### What biaxial strain in the (0001) plane brings the mean nearest-neighbour distance of TiSi2C3 (P3m1) to a target value

Using PBEsol in GPAW 26.7.0, I searched for the biaxial strain in the (0001) plane at which TiSi2C3 (P3m1) has a mean nearest-neighbour distance of 1.8993 Å, within 0.0010 Å. Keep in mind that calculations could only be done for -1.5, -0.75, 0, +0.75 and +1.5 %.

A first run at 0 % yields 1.9132 Å. Here the physics helps: stretching a crystal usually moves its atoms apart. With the current value too high, the search moves to −0.75 %, giving 1.9066 Å.

Based on a straight line through the previous two runs, about −1.58 % should do it. Running at −1.5 %, the nearest option, gives 1.8998 Å. That is within tolerance of the target, so the search stops here.